### The volume per atom of Cd4Hg4Te7Se (P3m1) as the biaxial strain in the (10-10) plane is varied

The aim was a volume per atom of 33.96 Å³ for Cd4Hg4Te7Se (P3m1), within 0.04 Å³, by varying the biaxial strain in the (10-10) plane. Calculations used PBEsol in VASP. Only 0, +0.8, +1.6 and +2.4 % are available as settings for the runs.

The run at 0 % gives 33.70 Å³. The current result is too low. Because stretching a crystal usually gives it more volume, the search moved to +1.6 %, which gave 34.20 Å³.

The linear estimate is +0.83 %. The nearest setting we can use is +0.8 %. It gives 33.94 Å³. The target was 33.96 Å³, and this result is within the tolerance. The search ended after three runs.